# Finding the pressure that gives AgCl (rock salt) the wanted density

We want to find the pressure that brings the density of AgCl (rock salt) to 6.0 g/cm³, within 0.1 g/cm³. The density is calculated with PBE, using Quantum ESPRESSO. Runs are possible at 0, 2, 4, 6 and 8 GPa and at no other setting.

Starting at 0 GPa, the calculation gives 5.4 g/cm³. So far the result is too low. It is known that pressure raises the density, and this points to 4 GPa as the next setting. That run gives 5.8 g/cm³. From the last two runs, a linear estimate places the target near 6.0 GPa. The run at 6 GPa, the nearest available setting, gives 6.0 g/cm³. That is within the accepted range of the target, so the search finishes here.